### Search among crystals that contain palladium for a target net spin moment per atom

Which of 10 crystals that contain palladium has a net spin moment per atom of 0.4 μB, within 0.1 μB? The net spin moment per atom is calculated one candidate at a time with WC in SIESTA 5.4.2. Relaxation of the structures was done earlier with PBEsol, not with the method used here.

Earlier calculations give the density of states near the Fermi level for each candidate. These values are listed below.

\begin{tabular}{lrr}
\hline
candidate & structure & DOS within 0.2 eV of the Fermi level (states/eV per atom) \\
\hline
Mn3Pd3AsP2 & P-6 & 0.650 \\
Fe3Ni2Pd & C2/m & 0.808 \\
CoPd6Pt & R-3m & 1.398 \\
CoCuPd & P-3m1 & 0.926 \\
Fe2CoPd2 & I4mm & 0.652 \\
Fe2PdPt & Pmmm & 0.641 \\
Co2AgPd & P2/m & 1.171 \\
Co6Pd & C2/m & 1.035 \\
Co3Pd2RuSi3 & Amm2 & 0.872 \\
Ni3Pd & R-3m & 1.613 \\
\hline
\end{tabular}

Earlier data on crystals that contain palladium show a trend. A higher density of states near the Fermi level mostly comes with a smaller net spin moment per atom.

A first calculation on Fe2CoPd2 gives 1.6 μB. To bring the value down, a crystal with a higher density of states near the Fermi level is chosen. This is CoPd6Pt (1.398 states/eV per atom), which gives 0.4 μB. This crystal matches the target. No further candidates are needed.